The aim is to find the thickness of a film with (100) faces at which ZnP2 (Pna2_1) has a mean nearest-neighbour distance of 2.2205 Å, to within 0.0003 Å. I use r2SCAN+D3(BJ) in the unnamed plane-wave code. Available settings: 4.6, 9.2, 13.8 and 18.4 Å. Calculations at other settings are not possible.

Run one, at 18.4 Å: 2.2210 Å.

My first run used the setting at one end of the range, and its result came out too high. That leaves only settings on one side, so I ran 13.8 Å next, which gives 2.2203 Å. This result lies within the tolerance of the target, and I stop after two runs.